Target: a band gap of 2.25 eV, within 0.06 eV. Candidates: 9 crystals of space group Cm. Method: PBE0@PBE in GPAW, one calculation at a time. The atomic positions and cells were relaxed with PBE+D3(BJ) before this step. The mean atomic mass is known for all of them. It is listed below.

```
candidate   mean atomic mass (u)
PtSn2Se4S2                 90.28
WMoS4                      68.01
WMoTe4                    131.70
WMo2S6                     63.12
GaB3PN3                    21.89
Mg4I5Br3                   80.95
WMoO4                      57.30
AlB7P2N6                   15.54
WMoSe4                     99.28
```

The choice rests on earlier results for crystals of space group Cm. In these, the band gap mostly falls as the mean atomic mass rises.

The search begins with WMoS4, whose band gap is 1.96 eV. The last result is too low. So a crystal with a lower mean atomic mass is next: WMoO4, with 57.30 u. It gives 2.22 eV. That is close enough to 2.25 eV. This crystal is the answer.